Out of 11 crystals that contain phosphorus, we wanted the one whose minimum direct gap is 2.492 eV, give or take 0.070 eV. Each candidate was calculated in turn with r2SCAN0, using VASP 6.6.1. For the crystal structures, a relaxation with another method, r2SCAN, was done first. What we did know from the start is the mean atomic mass of each crystal:

| candidate | mean atomic mass (u) |
|---|---|
| BaPH (R3m) | 56.44 |
| Al6Sb2AsP3 (P3m1) | 47.77 |
| AlBPN (Pmc2_1) | 20.69 |
| Al3AsPN (Imm2) | 33.47 |
| Al5Sb2As2P (R3m) | 55.92 |
| Ga5Sb2As2P (R3m) | 77.30 |
| Al2GaInP4 (P-4m2) | 45.30 |
| GaBPN (Pmc2_1) | 31.38 |
| GaIn4P5 (I-4) | 68.39 |
| In5Sb2As2P (R3m) | 99.84 |
| Ga4SbAs2P (P-42m) | 72.68 |

The choice is guided by earlier results for crystals that contain phosphorus: in those, a higher mean atomic mass mostly came with a smaller minimum direct gap.

1. I started with In5Sb2As2P, which gives 0.494 eV.
2. That is too low, so the next candidate should have a lower mean atomic mass: Al2GaInP4, with a mean atomic mass of 45.30 u. It gives 3.243 eV.
3. A linear estimate from the last two runs gives a mean atomic mass of roughly 60.20 u. The nearest crystal still available is BaPH (56.44 u), with a result of 2.821 eV.
4. Drawing a straight line through the last two points, the target should lie near a mean atomic mass of 65.12 u. The closest remaining candidate is GaIn4P5 at 68.39 u, which gives 2.502 eV.

This is close enough to the target of 2.492 eV, so the search ends here, after four runs.